## Screening crystals of space group P3m1 that contain sulfur for a specified density

To find a crystal with a density of 4.8 g/cm³, within 0.1 g/cm³, among 10 crystals of space group P3m1 that contain sulfur, the candidates are calculated successively with PBE in the unnamed plane-wave code.

The mean atomic mass of each candidate, already known, is listed in the following table.

| candidate | mean atomic mass (u) |
|---|---|
| ZnS | 48.7 |
| Zn4SeS3 | 54.6 |
| MgBeS3 | 25.9 |
| Zn3SeS2 | 56.5 |
| InSbSeS2 | 75.9 |
| Cd4SeS3 | 78.1 |
| MgZn3Se3S | 61.2 |
| Zn5CdS6 | 52.6 |
| Zn2CdS3 | 56.6 |
| Hf3SnS4 | 97.8 |

The choice is guided by a trend in earlier results for crystals of space group P3m1 that contain sulfur: those with a higher mean atomic mass mostly show a higher density. The first candidate is Zn2CdS3, for which the density comes out as 4.3 g/cm³. Since the value falls short of the target, the next candidate should have a higher mean atomic mass. The choice falls on MgZn3Se3S (61.2 u), which gives 4.3 g/cm³. The result lies below the target. A candidate with a higher mean atomic mass is therefore selected, namely InSbSeS2, at 75.9 u, and its calculation yields 4.8 g/cm³. The search thus concludes with InSbSeS2, whose value of 4.8 g/cm³ meets the target.